## Share of Te replaced by Se and the volume per atom of ZnCu2GeTe4 (I-4)

This search looked for the share of Te replaced by Se that brought the volume per atom of ZnCu2GeTe4 (I-4) to 24.738 Å³, within 0.300 Å³, using HSE06 calculations in the unnamed plane-wave code. Only 0, 25, 50, 75 and 100 % were available as settings for the runs.

The first calculation was done at 100 % and gave 22.145 Å³. Starting from an extreme setting gave a value that was too low. With every remaining setting on one side, 50 % was tried next, and the result was 24.727 Å³. Since this lay within the tolerance, the search was complete.